# Finding a target width of the top valence band among crystals that contain germanium

Which of 10 crystals that contain germanium has a width of the top valence band of 2.0 eV, within 0.1 eV? To find out, the width of the top valence band is calculated for one candidate at a time with PBEsol in the unnamed code. From earlier calculations, we know the shortest interatomic distance of each candidate. The values are collected in the table below.

\begin{tabular}{lrr}
\hline
candidate & structure & shortest distance (Å) \\
\hline
In2Ge2O7 & C2/m & 1.735 \\
Mg2Ge & antifluorite & 2.756 \\
GeF4 & I-43m & 1.701 \\
ZnCu2GeS4 & I-4 & 2.256 \\
BaAg2GeS4 & I-42m & 2.224 \\
ZnGeP2 & chalcopyrite & 2.334 \\
GeO2 & rutile & 1.884 \\
GeSe & GeS type & 2.559 \\
ZnGeAs2 & chalcopyrite & 2.436 \\
SiGe & wurtzite & 2.393 \\
\hline
\end{tabular}

Since earlier results for crystals that contain germanium show that a larger shortest interatomic distance mostly goes with a larger width of the top valence band, the shortest interatomic distance of each candidate serves as a guide in choosing which one to try.

Our first calculation is for BaAg2GeS4, and it returns a width of the top valence band of 1.4 eV.

Since the value lies below the target, we turn to a crystal with a larger shortest interatomic distance, namely ZnGeAs2 with 2.436 Å, and obtain 1.5 eV.

That result is too low, so a crystal with a larger shortest interatomic distance comes next: GeSe, whose shortest interatomic distance is 2.559 Å. It gives 2.0 eV.

Because this result meets the target of 2.0 eV within the tolerance, this crystal is the one the search was after.